At which share of Al replaced by Ga does the volume per atom of Al3SbAs2 (Imm2) come to 24.802 Å³, within 0.010 Å³? Calculations with r2SCAN in the unnamed code answer this. Runs are available only at the following settings: 0, 16.7, 50, 83.3 and 100 %.

The search starts at 16.7 %, which gives 24.869 Å³.
Too high so far. To find out which way to move, a second run is done at 0 %, with a result of 24.920 Å³.
Drawing a straight line through the last two results puts the target near 39 %. The closest setting on offer is 50 %, and it gives 24.806 Å³.
That is within the tolerance of the target, so the search ends after three runs in total.